We ask at which share of Si replaced by C the mean nearest-neighbour distance of Si (C2/m) reaches 1.7989 Å, within 0.0400 Å. PBEsol calculations in VASP 6.6.1 answer this. Calculations are available only at 0, 12.5, 50, 75 and 100 %.

A first run at 0 % yields 2.3370 Å.

The search began at an end of the available settings. That result exceeds the target. The next candidate is 50 %, on the only side left. It yields 1.8039 Å.

The result lies within the tolerance. The search ends after two runs.